**Searching crystals of space group C2 for a wanted band gap**

This entry records a search among 8 crystals of space group C2 for a band gap of 5.67 eV, within 0.10 eV. I run HSE06@PBE in GPAW for one candidate at a time. The crystal structures were relaxed beforehand with LDA, not with the method used here.

I already have the mean atomic mass for all candidates, as follows.

| candidate | mean atomic mass (u) |
|---|---|
| Zn2Cd4Te4SeS | 100.2 |
| Hf3Ge3N8 | 61.8 |
| Hf2SiGe3N8 | 51.1 |
| TaGaO4 | 52.4 |
| AlGaP2O8 | 23.9 |
| Si3Ge3N8 | 29.6 |
| Si3SnO8 | 27.6 |
| HfSi2Ge3N8 | 40.3 |

Among crystals of space group C2, a higher mean atomic mass has mostly gone with a smaller band gap in earlier results, so I let that guide which candidate to try.

My first calculation is for Si3Ge3N8. The result is 4.72 eV.

The result is too low. Next is AlGaP2O8, whose mean atomic mass is lower at 23.9 u, and it gives 7.08 eV.

The last two results define a straight line that reaches the target at a mean atomic mass of about 27.3 u. Of the candidates not yet calculated, Si3SnO8 (27.6 u) is closest, and its result is 5.50 eV.

After three runs, I have not found a suitable crystal. The results and the search rule place the wanted mean atomic mass between 23.9 u and 27.6 u, and no remaining candidate lies there. Si3SnO8 came closest, with 5.50 eV.